We search 11 crystals of the CsCl type for one with a density of 9.84 g/cm³, within 0.30 g/cm³. Each candidate is calculated in turn with PBE in Quantum ESPRESSO 7.5. We already know the mean atomic mass of all candidates. It is listed here.

```
candidate,mean atomic mass (u)
AlRh,65
ScAl,36
MoSb,109
ZrPd,99
IrRu,147
FeSi,42
NiCu,61
VW,117
NiSi,43
BaHg,169
MgNi,41
```

For crystals of the CsCl type, earlier results suggest that the mean atomic mass and the density tend to rise together. That helps in choosing which candidate to try.

The search begins with ZrPd. Its calculated density is 8.73 g/cm³.

The result is below the target. Next is MoSb, with a higher mean atomic mass of 109 u, which gives 9.86 g/cm³.

This crystal meets the target of 9.84 g/cm³, so the search stops after two runs.